MgCdSn2S4 (Cmmm): pressure required for a given mean nearest-neighbour distance

For MgCdSn2S4 (Cmmm), the mean nearest-neighbour distance is to be brought to 2.644 Å, within 0.004 Å, by choice of pressure. Each run is a calculation with PET-OMAD-S in UPET. Runs can be carried out at 0, 2, 4, 6 and 8 GPa and at no other setting.

The first run, at 0 GPa, gives 2.733 Å. The last result is too high, and pressure usually brings the atoms closer together. Accordingly, 2 GPa is tried next. It yields 2.709 Å. The linear estimate from the last two runs is about 7.4 GPa. The next run is at the nearest setting, 8 GPa, and gives 2.646 Å. With 2.646 Å at 8 GPa, the condition is fulfilled after three runs.